Goal: find the biaxial strain in the (0001) plane at which Al2SeS (P-6m2) has a mean nearest-neighbour distance of 2.347 Å within 0.001 Å, using PET-OMAD-S+D3(BJ) calculations in UPET 0.3.1. Runs are possible only at -2.25, -1.5, -0.75 and 0 %.

Starting at 0 % yields 2.367 Å. The value so far is too high. Since stretching a crystal usually moves its atoms apart, the next run moves to -1.5 %, which gives 2.354 Å. A straight line through the last two runs reaches the target at about -2.31 %. The nearest available setting, -2.25 %, gives 2.347 Å. The target of 2.347 Å is met within the tolerance, and the search is complete after three runs.